# Selection by mean nearest-neighbour distance among crystals of space group F-43m

Which of 9 crystals of space group F-43m has a mean nearest-neighbour distance of 2.5638 Å, within 0.0300 Å? To answer this, the mean nearest-neighbour distance is computed for each candidate in turn, with PBEsol in GPAW. For each candidate, the mean atomic mass is known in advance. The values are:

| candidate | mean atomic mass (u) |
|---|---|
| AlNi2Ag | 63.06 |
| ZnCo5O8 | 34.86 |
| NaCaHfNbO6 | 43.05 |
| TiAlAgPd | 72.28 |
| TiAlFeCo | 47.41 |
| MnNiRhSi | 61.16 |
| RbKNiF6 | 33.03 |
| TiAlWMo | 88.66 |
| SrZrHfPbO6 | 66.05 |

Earlier results for crystals of space group F-43m show that a higher mean atomic mass mostly goes with a larger mean nearest-neighbour distance. This tendency guided the choice of candidates.

The first candidate is TiAlAgPd, with a calculated mean nearest-neighbour distance of 2.7101 Å. The value exceeds the target. The next candidate therefore has a lower mean atomic mass: AlNi2Ag, at 63.06 u, which gives 2.5457 Å. This crystal is therefore the one sought.